Using SIESTA 5.4.2 with optB88-vdW, we change the pressure for NiPtRu2 (P2/m) until its Fermi velocity lies within 0.01 ×10⁵ m/s of 3.01 ×10⁵ m/s. Only 0, 3, 6 and 12 GPa are available as settings for the runs.

Starting point: 6 GPa, giving 3.08 ×10⁵ m/s.

The value is too high, and with only one run the direction is open, so a second run is made at 0 GPa. Result: 3.01 ×10⁵ m/s.

That meets the target 3.01 ×10⁵ m/s within the tolerance. Search complete after two runs.